Among 10 crystals that contain scandium, one with a Debye temperature of 194.3 K is sought. The tolerance is 10.0 K. Calculations run one by one with SevenNet 0.13.0 and SevenNet-0.

The table below lists one value per candidate. That value is the volume per atom, taken from earlier calculations.

| candidate | structure | volume per atom (Å³) |
|---|---|---|
| Sc2Al2GaP5 | Imm2 | 22.92 |
| ScZnInO4 | R3m | 13.06 |
| YSc3InN5 | R3m | 12.40 |
| ScGeSbTe4 | Cccm | 31.00 |
| ScN | rock salt | 11.48 |
| LaScAl2O6 | P-3m1 | 12.05 |
| LaScHf2O7 | C2/c | 16.58 |
| LiScF4 | R-3m | 11.46 |
| ScAl2RuO6 | R3 | 9.91 |
| ScAl2InO6 | R3 | 10.32 |

Earlier results for crystals that contain scandium show a trend. Those with a larger volume per atom mostly have a lower Debye temperature. This guides the choice of candidate.

For ScAl2RuO6, the first candidate, the Debye temperature is 586.8 K. The target is lower. Hence Sc2Al2GaP5 is tried, whose volume per atom is larger at 22.92 Å³. Its value is 298.2 K. The value is too high. The search moves to a larger volume per atom. For ScGeSbTe4, with 31.00 Å³, the result is 198.0 K. This crystal meets the target of 194.3 K. The search ends here.